Our task is to find the pressure for which the change in volume per atom of Si5Sn2C (Cmm2) comes to -1.30 %, allowing a deviation of 0.20 %. The calculations are done with PET-OMat-S in UPET. Keep in mind that the search is limited to the settings 1, 2, 3 and 4 GPa, because runs can only be carried out at these.

Our first calculation is at 3 GPa. The result is -3.40 %.

The value is too low so far. Since one result says nothing about the direction, we try a second setting, 4 GPa, and obtain -4.43 %.

A straight line through the last two runs reaches the target at about 1.0 GPa. The nearest available setting is 1 GPa, which gives -1.20 %.

That is close enough to the target of -1.30 %, and no further runs were needed. In total the search took three runs.

To see the runs side by side, the table below gives each of them in the order it was carried out.

<table>
<tr><th>pressure (GPa)</th><th>change in volume (%)</th></tr>
<tr><td>3</td><td>-3.40</td></tr>
<tr><td>4</td><td>-4.43</td></tr>
<tr><td>1</td><td>-1.20</td></tr>
</table>